A crystal is sought among 12 crystals that contain arsenic whose Young's modulus lies within 5.0 GPa of 103.4 GPa. The candidates are calculated in turn with PET-OMAD-S, run in UPET 0.3.1.

Values of mean nearest-neighbour distance, known from earlier calculations, are as follows for each candidate.

| candidate | structure | mean nearest-neighbour distance (Å) |
|---|---|---|
| Ga7SbAs6 | R3m | 2.462 |
| Al2GaAs3 | P3m1 | 2.456 |
| HgBiAs | R3m | 2.877 |
| Ta4AsP3 | C2 | 2.517 |
| GaAs | rock salt | 2.653 |
| K4Na4Si3GeAs8 | C2 | 2.716 |
| Ag3Pb3AsP2 | P-6 | 2.788 |
| K4Na4SiGe3As8 | C2 | 2.736 |
| CaHgAs | P-62m | 2.905 |
| Lu2VAsO8 | I-4m2 | 1.807 |
| BAsO4 | I-4 | 1.515 |
| Ga2AsP | I-42d | 2.381 |

For crystals that contain arsenic, earlier results suggest that a larger mean nearest-neighbour distance usually comes with a lower Young's modulus, so the choice follows that trend.

The calculation for GaAs, the first candidate, gives a Young's modulus of 65.7 GPa.

A candidate with a smaller mean nearest-neighbour distance should bring the value up. The next one is Al2GaAs3, whose mean nearest-neighbour distance is 2.456 Å, and it gives 92.5 GPa.

From a linear estimate, the target corresponds to a mean nearest-neighbour distance of roughly 2.376 Å. We therefore calculate Ga2AsP, whose mean nearest-neighbour distance of 2.381 Å is nearest to this, and obtain 104.1 GPa.

The search ends here after three runs: this crystal meets the target.